Goal: find the biaxial strain in the (100) plane at which the density of MgZnO2 (P4/mmm) equals 5.191 g/cm³ to within 0.008 g/cm³. Method: PET-OMat-S calculations in UPET. Runs can be done at -2.25, -1.5, -0.75 and 0 %, and at no other setting.

We start at -0.75 %. The result is 5.134 g/cm³. At this point the result is too low. It is known that stretching a crystal usually lowers its density. Applying this, the next setting is -2.25 %, and the run gives 5.239 g/cm³. A linear estimate from the last two runs puts the target near -1.56 %. We use the closest available setting, -1.5 %. It gives 5.187 g/cm³. No further runs are needed, because this value is within the tolerance. In total, the search took three runs.